For Mg3Cd3Sb4 (P-42m), the pressure giving a lattice parameter a of 6.7092 Å, with a tolerance of 0.0100 Å, was searched for. The calculations were carried out at the PBE+D4 level using VASP. For this search, computations are limited to the settings 0, 1.5, 3 and 6 GPa.

At 3 GPa, a value of 6.5813 Å was obtained in the first run. A value that is too low has been obtained up to this point. Since pressure usually shortens the lattice parameters, the setting 1.5 GPa is selected next, and the result is 6.6398 Å.

Drawing a straight line through the last two points yields about −0.3 GPa for the target. The next run was therefore performed at 0 GPa, giving 6.7068 Å. The tolerance is met, and the search is concluded with three runs in total.

A record of the runs, in the order in which they were made, is given below.

\begin{tabular}{lr}
\hline
pressure (GPa) & a (Å) \\
\hline
3 & 6.5813 \\
1.5 & 6.6398 \\
0 & 6.7068 \\
\hline
\end{tabular}